The task is to find, among 9 crystals of space group P4/mmm, one with a formation energy of −0.7965 eV/atom, to within 0.0900 eV/atom. Each candidate is calculated separately with revPBE in SIESTA.

Earlier calculations give the mean nearest-neighbour distance for every candidate, as listed below.

```json
[
  {"candidate": "ZrTiC2", "mean nearest-neighbour distance (Å)": 2.28},
  {"candidate": "TaCrC2", "mean nearest-neighbour distance (Å)": 2.18},
  {"candidate": "InAg6Sn", "mean nearest-neighbour distance (Å)": 3.02},
  {"candidate": "InCu6Sn", "mean nearest-neighbour distance (Å)": 2.76},
  {"candidate": "CsCd4As3", "mean nearest-neighbour distance (Å)": 2.92},
  {"candidate": "Sr2MnCoO5", "mean nearest-neighbour distance (Å)": 2.08},
  {"candidate": "ZrTiPb2O6", "mean nearest-neighbour distance (Å)": 2.17},
  {"candidate": "InAu6Sn", "mean nearest-neighbour distance (Å)": 3.02},
  {"candidate": "Sr2HfTiO6", "mean nearest-neighbour distance (Å)": 2.16}
]
```

To choose among the candidates, we use what earlier results for crystals of space group P4/mmm show: a larger mean nearest-neighbour distance mostly comes with a higher formation energy.

First calculated is InCu6Sn, and the result is 0.0659 eV/atom. The value is too high. A smaller mean nearest-neighbour distance should help, so ZrTiC2 (2.28 Å) is next. Its result is −0.8475 eV/atom. This crystal is the one that was looked for, so the search ends here.